For Si3Ge (R3m), find the biaxial strain in the (0001) plane at which the minimum direct gap comes to 0.773 eV within 0.040 eV. Each run is a calculation with PBEsol in GPAW 26.7.0. The setting must be one of -1.2, 0, +1.2 and +2.4 %, as no other runs are possible.

A first calculation at 0 % yields 1.063 eV. One run cannot tell which way lowers the value, so the next is at +2.4 %. It gives 0.508 eV. From the last two runs, a linear estimate gives about +1.3 %. Of the settings available, +1.2 % is nearest: 0.788 eV. Here the result meets the target of 0.773 eV within the tolerance, and the search is finished.